We search 11 films with (111) faces for one with a work function of 4.962 eV, within 0.080 eV, computing candidates one by one with r2SCAN in the unnamed code.

The table below lists the mean nearest-neighbour distance for each candidate, as known from earlier calculations.

| candidate | crystal structure | film | mean nearest-neighbour distance (Å) |
|---|---|---|---|
| Co(111) | fcc | 4.1 Å | 2.3609 |
| La3In(111) | Cu3Au type | 5.9 Å | 3.3254 |
| InPt3(111) | Cu3Au type | 6.9 Å | 2.7896 |
| Rb2SbCl6(111) | Fm-3m | 5.8 Å | 2.7198 |
| Cu3Pt(111) | Cu3Au type | 10.8 Å | 2.5794 |
| Ac3La(111) | Cu3Au type | 9.4 Å | 3.8697 |
| GdScPt6(111) | – | 9 Å, Sc at the surface | 2.8130 |
| Th3Na(111) | Cu3Au type | 8.6 Å | 3.4454 |
| VPt3(111) | Cu3Au type | 11.3 Å | 2.6762 |
| MnPt3(111) | Cu3Au type | 11.3 Å | 2.7336 |
| LiAl3(111) | Cu3Au type | 7.0 Å | 2.8253 |

Among films with (111) faces, a larger mean nearest-neighbour distance has mostly gone with a smaller work function in earlier results, and the search uses this as a guide.

First up is GdScPt6(111): 4.846 eV. Since the result falls short, the next pick has a smaller mean nearest-neighbour distance: InPt3(111) at 2.7896 Å, yielding 5.017 eV. This crystal is the one sought, so the search ends after two runs.